## Adjusting the biaxial strain in the (10-10) plane to bring WC (WC type) to a target mean nearest-neighbour distance

The task is to find the biaxial strain in the (10-10) plane for which the mean nearest-neighbour distance of WC (WC type) equals 2.203 Å, allowing 0.001 Å. Runs are done with PBEsol in GPAW 26.7.0. Only 0, +0.75, +1.5 and +2.25 % can be run, and nothing else is available.

Starting at 0 % gives 2.191 Å. The result is too low, and stretching a crystal usually moves its atoms apart. Moved to +1.5 % accordingly, which gives 2.199 Å. Drawing a straight line through the last two points puts the target near +2.25 %. The closest setting on offer is +2.25 %. Result: 2.203 Å. That meets the target of 2.203 Å within tolerance. No further runs needed.

Each of the runs above appears in the following table, in chronological order.

```
strain (%)  mean nearest-neighbour distance (Å)
0                                         2.191
1.5                                       2.199
2.25                                      2.203
```